### Matching a target substitution energy within a set of point defects in crystals that contain aluminium

Using r2SCAN in the unnamed code, we went through 11 point defects in crystals that contain aluminium one candidate at a time, looking for one with a substitution energy of 1.693 eV, within 0.100 eV.

Earlier calculations give the distance to the site's neighbours for every candidate, as summarised in the following table.

| candidate | crystal structure | defect | mean distance to neighbours (Å) |
|---|---|---|---|
| AlGaIn2As2P2 | Fmm2 | Fe-doped, cell of 32 atoms | 2.403 |
| GaAl3N4 | Pm | Mg-doped, cell of 32 atoms | 2.042 |
| NbAl10Mo | R-3 | Si-doped, cell of 48 atoms | 2.784 |
| AlNi | CsCl type | Sc-doped, cell of 32 atoms | 2.675 |
| Al5In2As4P3 | R3m | Sb-doped, cell of 42 atoms | 2.657 |
| Al7Si | P4/mmm | Sn-doped, cell of 64 atoms | 2.902 |
| AlAgO2 | Pna2_1 | Zn-doped, cell of 32 atoms | 1.941 |
| Al2CuAgTe4 | I-4 | P-doped, cell of 32 atoms | 2.339 |
| AlGa5As3P3 | Pm | Bi-doped, cell of 24 atoms | 2.609 |
| Sc9Al3O2 | P-3m1 | Sn-doped, cell of 28 atoms | 3.135 |
| Al2Ru | Fddd | In-doped, cell of 48 atoms | 2.719 |

For point defects in crystals that contain aluminium, earlier results indicate that the substitution energy is mostly lower where the distance to the site's neighbours is larger. We rely on this when choosing candidates.

First in line is Sn-doped Sc9Al3O2. Its substitution energy is -0.523 eV. This is too low, so we turn to a crystal with a smaller distance to the site's neighbours: Sc-doped AlNi, whose distance to the site's neighbours is 2.675 Å. It gives 2.418 eV. Following a straight line through the previous two results, the target lies at a distance to the site's neighbours of about 2.788 Å. We therefore take Si-doped NbAl10Mo, whose distance to the site's neighbours of 2.784 Å is closest among the rest, and obtain 0.552 eV. A straight line through the last two results puts the target at a distance to the site's neighbours of about 2.717 Å. Of the candidates left, In-doped Al2Ru comes nearest, with 2.719 Å, and it gives 1.678 eV. The result falls within the tolerance, so this is the crystal the search was after.